Goal: find the biaxial strain in the (0001) plane at which Y3Sc2Al2N7 (R3m) has a mean nearest-neighbour distance of 2.2499 Å, within 0.0010 Å. We use PET-OMat-S calculations in UPET 0.3.1. Values are available at -1.5, -1, -0.5 and 0 %. Other settings have no entries.

Run 1 is at 0 %. The result is 2.2635 Å.

The current value is too high. The next setting is -1 %, because stretching a crystal usually moves its atoms apart. The result is 2.2501 Å. The run at -1 % gives 2.2501 Å and meets the target of 2.2499 Å. It took two runs in all.